Which of the crystals of space group Immm that contain oxygen meets a target minimum direct gap

Calculations with RPBE in SIESTA search 8 crystals of space group Immm that contain oxygen for a minimum direct gap of 1.62 eV, within 0.02 eV, one candidate at a time.

The known mean atomic mass of the candidates is collected in the following table.

| candidate | mean atomic mass (u) |
|---|---|
| ZrHfSi2O8 | 37.82 |
| HfSi2SnO8 | 40.11 |
| La3Ti2N3O4 | 51.54 |
| HfSi2GeO8 | 36.27 |
| La3Sn2N3O4 | 63.35 |
| HfTiSi2O8 | 34.21 |
| La3Si2N3O4 | 48.24 |
| Li2PdO2 | 30.46 |

Earlier results for crystals of space group Immm that contain oxygen show that those with a higher mean atomic mass mostly have a smaller minimum direct gap, and this guides the choice of the next candidate.

We begin with La3Si2N3O4 and obtain 1.44 eV. Since the value is too low, the search moves to ZrHfSi2O8, whose mean atomic mass is lower at 37.82 u. Its result is 1.52 eV. The value lies below the target, and HfTiSi2O8, with a lower mean atomic mass of 34.21 u, comes next. The calculation yields 1.34 eV. The result for HfTiSi2O8 runs against the rule of thumb and moves away from the target. Since the mean atomic mass is not the whole story, the search carries on. To raise the result, the next candidate is Li2PdO2, whose mean atomic mass of 30.46 u is lower. It gives 1.61 eV. This matches the target of 1.62 eV, and the search stops after four runs.